Finding the strain along [001] under uniaxial stress at which Sr2MgWO6 (I4/m) reaches a given uniaxial stress

Using VASP 6.6.1 and LDA, we sought the strain along [001] under uniaxial stress at which the uniaxial stress of Sr2MgWO6 (I4/m) comes to -1.14 GPa, with a tolerance of 0.20 GPa. We can run at -1, -0.5, +0.5 and +1 % and at no other setting.

First result: 1.07 GPa, at +0.5 %. -0.5 % is run next, because the value is too high and more stretching needs more tensile stress. It gives -1.12 GPa. The result is within tolerance, which ends the search after two runs.